Finding a crystal with a wanted effective electron mass among crystals that contain aluminium

The question was which of 8 crystals that contain aluminium has an effective electron mass of 1.633 mₑ, within 0.020 mₑ. The effective electron mass had to be calculated with mBJ in VASP for one candidate at a time. The calculations used crystal structures that had previously been relaxed with PBE.

Earlier calculations provide the band gap for all of the candidates, which I list here.

| candidate | structure | band gap (eV) |
|---|---|---|
| Al4BiSb2As | I-42m | 1.283 |
| AlGa2BAs4 | Pm | 1.096 |
| Al3SbAs2 | P3m1 | 1.313 |
| Sc3AlGa4S12 | R3 | 2.164 |
| Na2AlInSi4O12 | C2 | 6.362 |
| ScAl5N6 | P31m | 4.992 |
| AlIn3O6 | R3 | 3.389 |
| YAlN2 | P3m1 | 2.912 |

In earlier results for crystals that contain aluminium, the band gaps and effective electron masses mostly rise together, a larger band gap going with a larger effective electron mass. I used this when choosing among the candidates. For Sc3AlGa4S12, the first candidate, the result was 0.429 mₑ. As the value was too low, I moved to ScAl5N6, whose band gap of 4.992 eV is larger. It gave 1.642 mₑ. This is the crystal sought. The search took two runs in total.